### NaBr (rock salt): finding the biaxial strain in the (001) plane that gives the wanted density

For NaBr (rock salt), which biaxial strain in the (001) plane gives a density of 3.150 g/cm³? A result within 0.008 g/cm³ counts. We find out with PBE in Quantum ESPRESSO. Only a fixed set of settings can be run: -1.2, 0, +1.2 and +2.4 %.

First run: at 0 %, we get 3.099 g/cm³. The last value was too low. Since stretching a crystal usually lowers its density, the right move is toward -1.2 %. The result there is 3.154 g/cm³. That is within the tolerance, so the search stops here.